Fermi velocity across crystals of space group R-3m

Using PBE in GPAW, candidates from 11 crystals of space group R-3m are calculated one after the other until one has a Fermi velocity within 0.400 ×10⁵ m/s of 10.634 ×10⁵ m/s. The geometries used here come from an earlier relaxation with PBEsol. For guidance, the table gives the known mean atomic mass of every candidate.

| candidate | mean atomic mass (u) |
|---|---|
| GaSb | 95.74 |
| CuPt | 129.31 |
| In2SbCl | 96.71 |
| AgPt | 151.48 |
| HgSnS2 | 95.86 |
| CoRu | 80.00 |
| AgAu | 152.42 |
| TiCuO2 | 35.85 |
| CoNiTe2 | 93.21 |
| TiCrC2 | 30.97 |
| ZnSnTe2 | 109.82 |

For crystals of space group R-3m, past results show a higher mean atomic mass usually together with a higher Fermi velocity. Candidates are picked accordingly.

Starting with TiCuO2, the result is 2.994 ×10⁵ m/s. With the value too low, ZnSnTe2 comes next for its higher mean atomic mass of 109.82 u, and it gives 7.700 ×10⁵ m/s. Since this falls short, a candidate with a higher mean atomic mass is chosen: AgPt (151.48 u), which returns 8.467 ×10⁵ m/s. Too low. Next is AgAu, which has a higher mean atomic mass (152.42 u), giving 13.551 ×10⁵ m/s. All four runs are done, and the search stops without a crystal that meets the target of 10.634 ×10⁵ m/s. By the rule we followed and the values in hand, the mean atomic mass should lie between 151.48 u and 152.42 u. Among the candidates not yet tried, none lies there. Best so far: AgPt, with 8.467 ×10⁵ m/s.